Which of the crystals that contain strontium has the required effective electron mass?

Which of 9 crystals that contain strontium has an effective electron mass of 0.98 mₑ, to within 0.07 mₑ? The effective electron mass is calculated with PBE in VASP 6.6.1, one candidate at a time. Before these calculations were made, each structure was relaxed using r2SCAN. Earlier calculations have provided the minimum direct gap for every candidate. These are collected in the following table.

| candidate | structure | minimum direct gap (eV) |
|---|---|---|
| BaSr2Ti3O9 | P-3m1 | 2.1 |
| BaSr2Hf3O9 | P-3m1 | 4.0 |
| Sr2WTeO8 | I-4 | 3.1 |
| SrAu2O4 | I4_1/a | 1.6 |
| Sr2TaInO6 | Fm-3m | 4.3 |
| Sr2HfTiO6 | Amm2 | 2.9 |
| Sr2VInO6 | Fm-3m | 1.7 |
| SrSn2PbO6 | P4/mmm | 2.4 |
| BaSr2Zr3O9 | P-3m1 | 3.5 |

We are guided by earlier results for crystals that contain strontium: within this group, a larger minimum direct gap mostly goes with a smaller effective electron mass.

Starting with BaSr2Hf3O9, the calculation gives 0.48 mₑ.

That is too low, so we turn to a crystal with a smaller minimum direct gap: BaSr2Zr3O9, whose minimum direct gap is 3.5 eV. It gives 0.50 mₑ.

The result is below the target. The next candidate should have a smaller minimum direct gap, and Sr2HfTiO6, at 2.9 eV, gives 1.92 mₑ.

The straight line through the last pair of results reaches the target at a minimum direct gap of about 3.3 eV. We therefore take Sr2WTeO8, whose minimum direct gap is 3.1 eV, and find 1.00 mₑ.

With this result we have found the crystal sought, and the search ends.